The goal was to find, among 9 crystals of four elements, a crystal with a shear modulus of 57.7 GPa, give or take 1.0 GPa. Candidates were calculated one by one with SevenNet-0 in SevenNet.

Earlier calculations had already given the formation energy of each candidate, as listed below.

| candidate | structure | formation energy (eV/atom) |
|---|---|---|
| MgZn3Cd2O6 | C222 | -1.50 |
| TaVCN | R-3m | -0.79 |
| Si4Ge2SnC3 | R3m | 0.33 |
| AlGaInAs3 | P3m1 | -0.34 |
| Ca2LuRuO6 | C2/m | -2.50 |
| HfNbCo2Si2 | Pmc2_1 | -0.81 |
| ZrNiRuSi2 | I-4m2 | -0.81 |
| AlCuSeS | Cc | -0.73 |
| SrTi2SnO6 | Fm-3m | -2.70 |

Earlier results for crystals of four elements showed that those with a higher formation energy mostly had a lower shear modulus, and this guided the choice. AlGaInAs3 was calculated first. Its shear modulus came to 22.1 GPa. Since the value was below the target, MgZn3Cd2O6 was tried next, with a lower formation energy of -1.50 eV/atom. The result was 31.7 GPa. The result fell short, so a crystal with a lower formation energy came next. SrTi2SnO6, at -2.70 eV/atom, gave 88.8 GPa. That was too high, so the next candidate had a higher formation energy: Ca2LuRuO6, with -2.50 eV/atom. It gave 57.3 GPa. The match was close enough to 57.7 GPa, and the search among the crystals ended with this one.